Finding the biaxial strain in the (001) plane that gives Cd6SeS5 (Cm) a chosen volume per atom

Which biaxial strain in the (001) plane gives Cd6SeS5 (Cm) a volume per atom of 25.84 Å³? The tolerance is 0.03 Å³. Runs with PBEsol in VASP settle this. Runs are available only at the following settings: 0, +1, +2 and +3 %.

A first calculation at +2 % yields 25.71 Å³. It is known that stretching a crystal usually gives it more volume. The value reached so far is too low. The next run therefore uses +3 %. Its result is 25.86 Å³. This value counts as a match for the target of 25.84 Å³. The search ends here.